Locating a prescribed formation energy within crystals that contain zinc

The aim is to find, among 10 crystals that contain zinc, one with a formation energy of -0.59 eV/atom, within 0.07 eV/atom. Candidates are calculated one after the other with PBEsol in the unnamed code.

Previous calculations provide the following mean nearest-neighbour distance for the candidates.

```
candidate	structure	mean nearest-neighbour distance (Å)
CaMg2ZnCd2S6	Cm	2.435
Zn3As2	P4_2/nmc	2.440
VZn2Ge	P4/mmm	2.628
MgZn3Ag2	Cmcm	2.608
SrZn2Sb2	P-3m1	2.807
ZnNiRu2	P4/mmm	2.578
Zn5Te2Se3	R3m	2.474
Mg2ZnO3	P2_1/m	2.104
Mg2Zn3CdO6	R3	1.982
HfZnPd6	P4/mmm	2.728
```

The choice of the next candidate follows a trend from earlier results for crystals that contain zinc: where the mean nearest-neighbour distance is larger, the formation energy is mostly higher as well.

Run 1: Mg2ZnO3, with a formation energy of -2.30 eV/atom.

Too low. A crystal with a larger mean nearest-neighbour distance is chosen, VZn2Ge (2.628 Å), and gives -0.03 eV/atom.

A straight line through the last two results puts the target at a mean nearest-neighbour distance of about 2.499 Å. Of the remaining candidates, Zn5Te2Se3 comes nearest (2.474 Å) and gives -0.54 eV/atom.

This matches -0.59 eV/atom within the tolerance. The search ends here.